To find at which share of Hf replaced by Sn the volume per atom of HfO2 (P4_2/nmc) comes to 11.40 Å³, within 0.02 Å³, we ran calculations with r2SCAN in the unnamed code. The available settings are limited to 0, 25, 50, 75 and 100 %, and no runs are possible between or beyond them.

The search begins at 0 %. The result is 11.09 Å³. The starting setting sat at the edge of what is available, and the value it produced is too low. That leaves only settings on one side. Running 25 % next gives 11.22 Å³. Drawing a straight line through the last two results gives about 60 % for the target. The closest setting that can be run is 50 %. It gives 11.32 Å³.

From the last two runs, a linear estimate places the target near 70 %. The run at 75 %, the nearest available setting, gives 11.36 Å³. The last step went the right way but not far enough, so the next run is at 100 %, further on. It gives 11.40 Å³. That result is close enough to 11.40 Å³, and the search stops.

All of the runs described above appear in the table below, listed in order of execution.

```
share replaced (%)	volume per atom (Å³)
0	11.09
25	11.22
50	11.32
75	11.36
100	11.40
```